This search concerns RbKS3 (Cmc2_1): which strain along [001] under uniaxial stress brings its transverse strain to -0.72 %, within 0.07 %? Each run is a calculation with PBEsol in VASP 6.6.1. Runs may be made at -3, -1.5, +1.5 and +3 %. No other settings are possible.

At -1.5 %, the first calculation yields 0.35 %. The value obtained is too high. Physically, a crystal that is stretched in one direction usually shrinks across it. The search accordingly proceeds to +1.5 %, with a result of -0.34 %. A straight line through the last two runs reaches the target at about +3.2 %. The nearest setting available is +3 %, which gives -0.70 %. This value meets the tolerance, and no further runs are needed.